The task is to find the thickness of a film with (100) faces giving RbGeCl3 (P2_1/m) an ionisation energy of 6.16 eV, to within 0.03 eV. Runs are done with SCAN in VASP. The crystal structures were relaxed beforehand with PBEsol. Only the settings 5.5, 10.9, 16.4 and 21.9 Å are available for runs.

Run 1 at 5.5 Å gives 6.62 eV. Result of the first run: too high, at the end of the range of settings. The search therefore continues on the one remaining side, with 10.9 Å, which gives 6.17 eV. The target, 6.16 eV, is met within tolerance. Search complete.